Tuning the volume per atom of TiTa2Si6 (C222) by strain along [010] under uniaxial stress

At which strain along [010] under uniaxial stress does the volume per atom of TiTa2Si6 (C222) come to 13.759 Å³, within 0.010 Å³? We answer this with LDA calculations in SIESTA. Calculations are available only at -3, -2, -1 and 0 %.

The first run, at 0 %, gives 13.859 Å³. The value so far is too high. Since stretching a crystal usually gives it more volume, the next run used −2 %, which gave 13.662 Å³.

A straight line through the last two runs reaches the target at about −1.0 %. The nearest available setting, −1 %, gives 13.761 Å³. The target of 13.759 Å³ is thus met within the tolerance, and the search stops here.